**Matching a wanted minimum direct gap within crystals that contain cadmium**

This search goes through 15 crystals that contain cadmium looking for a minimum direct gap of 3.87 eV, within 0.09 eV. We run DD-r2SCANH in VASP 6.6.1 on one candidate at a time. The crystal structures were relaxed beforehand with r2SCAN.

For guidance we have the mean atomic mass of all candidates, as follows:

```
candidate	structure	mean atomic mass (u)
CdS	wurtzite	72.23
CdTe	zinc blende	120.00
Mg5CdO6	P4/mmm	27.49
CsCd4P3	P4/mmm	84.43
Zn2CdSeS2	I-4m2	64.38
MgCdO2	R3m	42.18
Ca2CdSe2F2	P-4m2	55.50
MgCdSe2	R3m	73.66
HfCdO3	I4/mcm	67.78
Cd2HgC3N6	C2/m	45.46
Ba2CdSe2F2	P-4m2	83.29
CdO2	Pa-3	48.14
MgCdTe2	R3m	97.98
Sr2CdSe2F2	P-4m2	69.08
CdTiO3	I4/mcm	41.65
```

In earlier results for crystals that contain cadmium, those with a higher mean atomic mass have tended to show a smaller minimum direct gap, and we use that to choose the next candidate. The search opens with HfCdO3. Its minimum direct gap is 3.08 eV. The value is too low, so we went for CdO2, which has a lower mean atomic mass of 48.14 u. It gives 3.98 eV. A linear estimate from the last two results points to a mean atomic mass near 50.54 u. The nearest remaining candidate is Ca2CdSe2F2 (55.50 u), which gives 3.82 eV. This crystal meets the target of 3.87 eV, which completes the search.